### Screening crystals of space group Cm for a given band gap

Using VASP 6.6.1 with TPSS, the band gap is calculated for candidates from 12 crystals of space group Cm, one at a time, until one reaches 2.144 eV within 0.100 eV. The crystal structures were relaxed beforehand with PBEsol, a different method from the one used for the values here. Each candidate's mean atomic mass is known beforehand and is given in the table below.

| candidate | mean atomic mass (u) |
|---|---|
| LaAs3O8 | 41 |
| LaBi3O8 | 74 |
| GaCuTeSe | 85 |
| AlGa3O6 | 33 |
| ZrTi3O8 | 30 |
| La4B2NO4 | 60 |
| ZrTi2Pb3O9 | 64 |
| LaP3O8 | 30 |
| Hf2TaNi2Si3 | 92 |
| Au4Pb2SbP3 | 142 |
| Au4Pb2SbAs3 | 155 |
| LaSb3O8 | 53 |

Previous results show a tendency, within crystals of space group Cm, for a higher mean atomic mass to go with a smaller band gap. This informs the order in which candidates are examined. The search starts with LaSb3O8, which gives 1.589 eV. With the value below the target, a candidate with a lower mean atomic mass is needed, and AlGa3O6 (33 u) gives 2.804 eV. Linear estimate from the last two results: mean atomic mass about 44 u. Closest remaining candidate: LaAs3O8, at 41 u. Result: 2.144 eV. That matches the target of 2.144 eV to within tolerance, so this crystal is the one sought, found after three runs.